Finding the strain along [110] under uniaxial stress that gives VAl3 (I4/mmm) a chosen mean nearest-neighbour distance

This search looks for the strain along [110] under uniaxial stress at which the mean nearest-neighbour distance of VAl3 (I4/mmm) equals 2.6152 Å, to within 0.0040 Å. All runs are done with PBEsol in VASP. Runs can only be done at -2.4, -1.6, -0.8 and 0 %.

The first setting is 0 %, and it gives 2.6442 Å. So far the result is too high. It is known that stretching a crystal usually moves its atoms apart. This points to −1.6 % as the next setting, which gives 2.6020 Å.

A linear estimate from the last two runs points to about −1.10 %. The closest setting on offer is −0.8 %. It gives 2.6231 Å. Both −1.6 % and −0.8 % fall outside the tolerance, although the target of 2.6152 Å lies between their results. They are neighbours, so no setting remains between them. The nearest result is that of −0.8 %, 2.6231 Å. A straight line through the two results meets the target near −1.10 %.